The Debye temperature of crystals of four elements: locating a target value

Which crystal has a Debye temperature of 624.41 K, within 20.00 K? There are 13 crystals of four elements to choose from. We calculate the Debye temperature for one at a time, with MACE-MPA-0 in MACE 0.3.16. The mean atomic mass of each candidate is already known. It is listed below.

\begin{tabular}{lrr}
\hline
candidate & structure & mean atomic mass (u) \\
\hline
MgHg3S2O2 & P3m1 & 90 \\
ScAl2InO6 & P-3m1 & 31 \\
Ca3In3CdPb & R-3m & 98 \\
MgZnSnO4 & Imma & 39 \\
GaB2PN2 & I-4m2 & 25 \\
La2AlNiO6 & C2/m & 46 \\
ZrHf2TiO2 & C2/m & 88 \\
Mg2InCuS4 & I-42m & 44 \\
Ti4Pt4Sn3Pb & P-43m & 128 \\
YSc2Al3N6 & Cm & 29 \\
Co2NiIrGe4 & Pm & 82 \\
Mg2Cd4Se3S3 & P-3m1 & 69 \\
SrCaAg4O4 & C2 & 62 \\
\hline
\end{tabular}

To choose, we look at earlier results for crystals of four elements. There, a lower Debye temperature mostly goes with a higher mean atomic mass. The search begins with La2AlNiO6, which gives 395.20 K. The result lies below the target. So we turn to GaB2PN2, which has a lower mean atomic mass of 25 u. Its value is 713.44 K. The last two results define a straight line. On it, the target falls at a mean atomic mass of about 31 u. ScAl2InO6 comes closest, with 31 u, and gives 670.75 K. This is too high. So we pick a crystal with a higher mean atomic mass: MgZnSnO4, with 39 u. It gives 480.11 K. After four runs, the search ends without a match for 624.41 K. The mean atomic mass we need lies between 31 u and 39 u. This follows from the results and the rule that guided the search. No untried candidate lies in that window. The closest value we found was 670.75 K, for ScAl2InO6.